To establish the biaxial strain in the (0001) plane that gives AlGaO3 (R3c) a minimum direct gap of 5.98 eV (tolerance 0.02 eV), a series of HSE06@PBE calculations was performed with GPAW. The geometries were taken from earlier relaxations performed with LDA. Runs are available at -1, -0.5, 0, +0.5 and +1 % and at no other settings.

An initial calculation at 0 % returned 6.07 eV. The result lies above the target. To establish the trend, a second point was calculated at -0.5 %, giving 6.15 eV. From a linear estimate through the last two runs, the target should be reached at roughly +0.56 %. At +0.5 %, the closest accessible setting, the value was 5.99 eV. With this value inside the tolerance, the search was concluded.

The table below lists all runs described above in the order in which they were carried out.

```
strain (%)  minimum direct gap (eV)
0                              6.07
-0.5                           6.15
0.5                            5.99
```